Out of 8 sheets that contain nitrogen, we look for one with an ionisation energy of 6.7 eV, within 0.1 eV, and compute the ionisation energy one candidate at a time with HSE06@PBE in GPAW. Before these calculations, we relax the crystal structures with a different method, rev-vdW-DF2.

We know the band gap of every candidate from earlier calculations. The table shows them.

```
candidate                   form  band gap (eV)
Ge2IN                   2 layers           1.31
BN         turned 180°, B over N           5.77
Ge2BrN                  2 layers           1.35
MoSiH4N2            single layer           3.07
Ge2NCl              single layer           1.43
LiH2NO3             single layer           4.46
InB2N3              single layer           4.33
AsN                 single layer           2.79
```

We lean on a trend from earlier results. In sheets that contain nitrogen, the ones with a larger band gap mostly show a higher ionisation energy, and that tells us where to look.

First up is Ge2IN. It comes out at 5.4 eV.

Too low. We move to a larger band gap and take InB2N3, whose band gap is 4.33 eV. It gives 6.1 eV.

Since we're below the target, we try BN, with its larger band gap of 5.77 eV. It gives 6.7 eV.

That is the one we want, so we stop the search after three runs.